The search covers 10 films with (100) faces that contain oxygen, looking for an electron affinity of 4.24 eV within 0.10 eV. I calculated the electron affinity for one candidate at a time, with PBEsol in the unnamed code. Previous calculations provide the mean nearest-neighbour distance of all candidates, as follows:

| candidate | crystal structure | film | mean nearest-neighbour distance (Å) |
|---|---|---|---|
| GaCuO2(100) | Pna2_1 | 5.3 Å | 1.8771 |
| Sr2ZrTiO6(100) | I4/m | 8.4 Å | 2.0392 |
| HfO2(100) | Pca2_1 | 7.8 Å | 1.9918 |
| MgSb2O6(100) | P4_2/mnm | 9.4 Å | 1.9662 |
| SiGeN2O(100) | P2_1 | 4.8 Å | 1.6567 |
| GeO2(100) | rutile | 8.9 Å | 1.8538 |
| ThGeO4(100) | I4_1/amd | 10.9 Å | 1.8536 |
| Bi2SO2(100) | Pnnm | 3.8 Å | 2.2478 |
| TiGeO4(100) | Cmmm | 6.4 Å | 1.8270 |
| ThSO(100) | P4/nmm | 7.9 Å | 2.4622 |

The choice is guided by earlier results for films with (100) faces that contain oxygen: in those, a larger mean nearest-neighbour distance mostly came with a smaller electron affinity.

For the first run I took GeO2(100), and the result is 6.18 eV. Too high, so the next choice is a crystal whose mean nearest-neighbour distance is larger. That is Bi2SO2(100), at 2.2478 Å, and it comes out at 3.37 eV. A straight line through the last two results puts the target at a mean nearest-neighbour distance of about 2.1258 Å. Of the crystals left, Sr2ZrTiO6(100) comes nearest (2.0392 Å), and it gives 3.11 eV. This time the rule of thumb failed: Sr2ZrTiO6(100) ended up further from the target. Clearly there is more to it than the mean nearest-neighbour distance, but the search continues. Since the value falls short, the next candidate is GaCuO2(100), whose mean nearest-neighbour distance of 1.8771 Å is smaller. The result is 4.28 eV. This crystal is the answer, since its result is within the tolerance of the target.